Si5Sn (P3m1): adjusting biaxial strain in the (0001) plane to reach a given minimum direct gap

I ask at which biaxial strain in the (0001) plane the minimum direct gap of Si5Sn (P3m1) reaches 0.877 eV, within 0.008 eV, and answer it with mBJ calculations in VASP 6.6.1. The structures used here had been relaxed beforehand with PBE, not with the method of the calculations themselves. I can only run calculations at the following settings: -1, -0.5, 0, +0.5 and +1 %.

A first calculation at 0 % yields 0.863 eV.

This lies too low, but from one point I cannot tell which way the setting should move. A second run at +1 % gives 0.787 eV.

The direction was wrong. At -0.5 %, on the opposite side, the result is 0.901 eV.

Since the settings -0.5 % and 0 % are adjacent and bracket 0.877 eV without either coming within the tolerance, no setting satisfies the target. I take 0 %, with 0.863 eV, as the closest result. Linear interpolation between the two suggests about -0.18 %.